The task is to find, among 16 antimony-doped crystals, a crystal whose substitution energy is 1.89 eV within 0.20 eV. Each candidate is calculated in turn with PET-OMat-S, using UPET.

Before the search, the change in volume per atom of each candidate is known from previous calculations, as listed below.

```
candidate   crystal structure                                                                defect  change in volume (%)
CdSe                 wurtzite                                            Sb-doped, cell of 36 atoms                 1.475
GeSn3O8                  Cmmm                                            Sb-doped, cell of 24 atoms                 1.081
BeS               zinc blende                                            Sb-doped, cell of 54 atoms                 1.946
SiGe2                  Pmn2_1                                            Sb-doped, cell of 24 atoms                 2.289
La2Ti2O7                Fd-3m                                            Sb-doped, cell of 44 atoms                 0.935
SiGeO4                P-42_1m                                            Sb-doped, cell of 24 atoms                 7.121
Ag5Pb2O6                P-31m                                            Sb-doped, cell of 26 atoms                -0.290
ZnSiP2                  I-42d                                            Sb-doped, cell of 40 atoms                 2.257
CdSnF6                    R-3                                            Sb-doped, cell of 32 atoms                 0.549
Sr4As2O                I4/mmm                                            Sb-doped, cell of 35 atoms                 1.403
Rb2TiCl6                Fm-3m                                            Sb-doped, cell of 36 atoms                 2.091
Al2Ga5As6P                R3m                                            Sb-doped, cell of 42 atoms                 1.158
ZrHfGe2O8                 I-4                                            Sb-doped, cell of 24 atoms                 3.525
Se                     P3_121  Sb-doped, −0.8% biaxial strain in the (0001) plane, cell of 27 atoms                 0.551
Si9Ge                     I-4                                            Sb-doped, cell of 30 atoms                 1.863
SiGe3Sn2N8                 Pm                                            Sb-doped, cell of 28 atoms                 0.958
```

The choice of candidate rests on a trend from earlier results for antimony-doped crystals. Those with a larger change in volume per atom mostly show a higher substitution energy. The first candidate is Sb-doped Se, with a substitution energy of 0.07 eV. The value falls short of the target. A crystal with a larger change in volume per atom is next, Sb-doped Rb2TiCl6 with 2.091 %, and it gives 4.28 eV. Linear estimate for the change in volume per atom: about 1.217 %. The nearest remaining candidate, Sb-doped Al2Ga5As6P at 1.158 %, gives 0.61 eV. A straight line through the last two results puts the target at a change in volume per atom of about 1.483 %. Of the remaining candidates, Sb-doped CdSe comes nearest, at 1.475 %, and gives 1.91 eV. This crystal is the one sought, and the search ends.